## A target surface energy among films with (10-10) faces

Here's a search through 9 films with (10-10) faces for a surface energy of 0.501 J/m² (tolerance 0.050 J/m²). Each surface energy is a SevenNet-l3i5 calculation in SevenNet 0.13.0, done one candidate at a time. Here is the mean nearest-neighbour distance for each candidate, taken from earlier calculations:

```
candidate         crystal structure    film  mean nearest-neighbour distance (Å)
Al(10-10)                       hcp  12.3 Å                                2.798
Zr3Te2S(10-10)                  R32   9.2 Å                                2.734
InCuO2(10-10)                  R-3m   4.8 Å                                1.894
ScGa2InO6(10-10)              P-3m1   8.6 Å                                1.972
Sc2CO(10-10)                   R-3m   4.6 Å                                2.062
Ni2Ge3(10-10)                 P-3m1   7.0 Å                                2.357
Sr(10-10)                       hcp  10.8 Å                                4.222
MgTe(10-10)               NiAs type   7.2 Å                                2.952
Ti(10-10)                    P6/mmm  18.5 Å                                2.656
```

Among films with (10-10) faces, the earlier data show mean nearest-neighbour distance and surface energy mostly moving in opposite directions: a larger mean nearest-neighbour distance usually means a lower surface energy. The choice of candidates follows that. I started with MgTe(10-10), which gives 0.258 J/m². Since the result is below the target, I picked a crystal with a smaller mean nearest-neighbour distance, Ti(10-10) with 2.656 Å, and got 1.627 J/m². From the last two results, a linear estimate gives a mean nearest-neighbour distance of about 2.899 Å. Of the remaining crystals, Al(10-10) is nearest with 2.798 Å. Its result is 0.669 J/m². After three runs, I have to report that the search came up empty. The results and the search rule both point to a mean nearest-neighbour distance somewhere between 2.798 Å and 2.952 Å, and there's no untried candidate in that interval. Al(10-10)'s value of 0.669 J/m² was the nearest we got.